# Looking through crystals that contain indium for a crystal of the right estimated Vickers hardness

We want to find, among 15 crystals that contain indium, one with an estimated Vickers hardness of 6.49 GPa (within 0.30 GPa). Each candidate is calculated in turn using r2SCAN in the unnamed code. For each candidate we already have the bulk modulus from earlier calculations:

| candidate | bulk modulus (GPa) |
|---|---|
| AlGaInAs3 (Cm) | 68.07 |
| Ga3InSbP3 (R3m) | 71.20 |
| AlGa3In2N6 (P3m1) | 173.37 |
| Al2GaInSb4 (P-4m2) | 52.01 |
| Ga2InN3 (P6_3mc) | 170.52 |
| GaIn3As4 (P-43m) | 60.82 |
| Al3InN4 (P-43m) | 190.51 |
| AlGa2In3As3P3 (P31m) | 68.88 |
| In2AsP (Pm) | 62.79 |
| AlGaIn4N6 (P3m1) | 155.28 |
| AlGa2In3As6 (P3m1) | 63.74 |
| Ga4In2As3P3 (P1) | 73.13 |
| AlInAs2 (P-4m2) | 66.42 |
| GaIn5As6 (P31m) | 59.55 |
| InAlN2 (P3m1) | 167.84 |

Earlier results show that, for crystals that contain indium, those with a higher bulk modulus mostly have a higher estimated Vickers hardness. The choice of candidates follows this.

The first candidate, AlGa2In3As6, gives 5.24 GPa.

That is too low, so the next candidate should have a higher bulk modulus: Ga4In2As3P3, with 73.13 GPa. It gives 6.62 GPa.

That is within tolerance, so this crystal is the answer to the search.